**Finding a crystal with a set density among crystals that contain yttrium**

Among 11 crystals that contain yttrium, one with a density of 6.361 g/cm³ is sought. The tolerance is 0.200 g/cm³. Calculations use PBE in SIESTA and cover one candidate per run.

Known mean atomic masses of the candidates:

| candidate | mean atomic mass (u) |
|---|---|
| YGaN2 (I4_1/amd) | 46.7 |
| YSb (rock salt) | 105.3 |
| YGaN2 (P-4m2) | 46.7 |
| YRh2 (cubic Laves) | 98.2 |
| YTiCoNi (Pmc2_1) | 63.6 |
| LaYAl2O6 (I-42m) | 37.8 |
| YPt3 (Cu3Au type) | 168.5 |
| Y3SiGeF (P-4m2) | 64.4 |
| YTaMo4 (F-43m) | 108.9 |
| CaYMg4 (F-43m) | 37.7 |
| YIn3Te4 (I422) | 118.0 |

Guide for the search: earlier results for crystals that contain yttrium. In these, the density is mostly higher where the mean atomic mass is higher.

The first candidate is YPt3. Its density comes out as 15.943 g/cm³.

Since the value is too high, YTiCoNi follows. Its mean atomic mass of 63.6 u is lower. The calculation gives 6.297 g/cm³.

This crystal matches the target of 6.361 g/cm³. The search is complete after two runs.